Calculations with vdW-DF-C09 in SIESTA are used to find out at which biaxial strain in the (001) plane the in-plane stress of CuSe (Cmcm) equals -3.155 GPa, to within 0.300 GPa. Only the settings -1.6, -0.8, +0.8 and +1.6 % can be computed.

Starting at +1.6 %, the calculation returns 2.803 GPa. The current result is too high. Since more stretching needs more tensile stress, the next setting is chosen on the side that corrects this, which is +0.8 %. It gives 1.434 GPa. A linear estimate from the last two results places the target near -1.88 %. The next run is therefore at -1.6 %, the closest setting available, and it gives -3.266 GPa. This value matches -3.155 GPa within the tolerance, which ends the search.

The table below lists every run described above, in the order in which it was made.

| strain (%) | in-plane stress (GPa) |
|---|---|
| 1.6 | 2.803 |
| 0.8 | 1.434 |
| -1.6 | -3.266 |